We look for the biaxial strain in the (10-10) plane at which In2O3 (R-3c) has a minimum direct gap of 0.94 eV. A deviation of up to 0.01 eV is accepted. The calculations use PBE in SIESTA 5.4.2. The available settings are limited to -1, -0.5, 0, +0.5 and +1 %.

The first setting tried is 0 %. The calculation gives 0.99 eV.

The first value lies above the target. One run cannot tell which way to move. A second run at +1 % gives 0.89 eV.

A straight line through the two latest runs suggests about +0.50 %. The run is made at +0.5 %, the closest available setting. It gives 0.94 eV.

The result lies within the tolerance. The search took three runs in total.

Here is the complete list of runs described above. They appear in the order in which they were carried out.

| strain (%) | minimum direct gap (eV) |
|---|---|
| 0 | 0.99 |
| 1 | 0.89 |
| 0.5 | 0.94 |